This section concerns the pressure needed for the lattice parameter a of MgCd2S3 (P6_3mc) to reach 4.00 Å, within a tolerance of 0.01 Å. I ran r2SCAN calculations in VASP 6.6.1 at successive settings. Calculations can be carried out only at the following settings: 0, 1.5, 3, 4.5 and 6 GPa.

The first run, at 0 GPa, gave 4.12 Å. It is known that pressure usually shortens the lattice parameters. As my value so far was too high, I moved to 1.5 GPa, where the calculation gave 4.08 Å. From a linear estimate through the last two points, the target should lie at roughly 4.5 GPa. I chose 4.5 GPa as the nearest available setting, which gave 4.03 Å. The last two runs, joined by a straight line, point to about 6.3 GPa. At 6 GPa, the closest available setting, I obtained 4.00 Å. This is close enough to 4.00 Å to fall within the tolerance, so no further runs were needed.